This page tracks a search for the biaxial strain in the (0001) plane that brings the minimum direct gap of AlGa3O6 (R3) to 3.338 eV within 0.030 eV, with each run done in Quantum ESPRESSO at the PBE level. Only the settings -1, 0, +1 and +2 % are available for runs, so the search is limited to these.

At +1 %, the first calculation yields 3.054 eV. This is too low, and a single run does not tell us which way to go, so a second run is made at -1 %. It gives 3.337 eV. The run at -1 % gives 3.337 eV, which meets the target of 3.338 eV. In total, two runs were needed.